Choice of a crystal among elemental crystals by Grüneisen parameter

Which of 11 elemental crystals has a Grüneisen parameter of 0.590, within 0.060? The Grüneisen parameter is calculated with PET-OMAD-S in UPET, one candidate at a time. The following table lists the bulk modulus for every candidate, taken from earlier calculations.

```
candidate    bulk modulus (GPa)
Nb (bcc)                  147.4
Fe (fcc)                  300.3
Ga (Cmce)                  56.8
Ti (P6/mmm)               101.9
Pt (fcc)                  263.6
Ir (R-3m)                 370.1
W (bcc)                   294.7
Ir (hcp)                  361.2
Rh (R-3m)                 287.4
Ba (fcc)                    6.7
P (R-3m)                   70.9
```

The search is guided by a trend seen in earlier results for elemental crystals: where the bulk modulus is higher, the Grüneisen parameter is mostly larger as well.

Starting with Ga, the result is 1.692. Since the value lies above the target, Ba is chosen next for its lower bulk modulus of 6.7 GPa. It yields 0.623. This crystal meets the target of 0.590 within the tolerance and is the one that was looked for.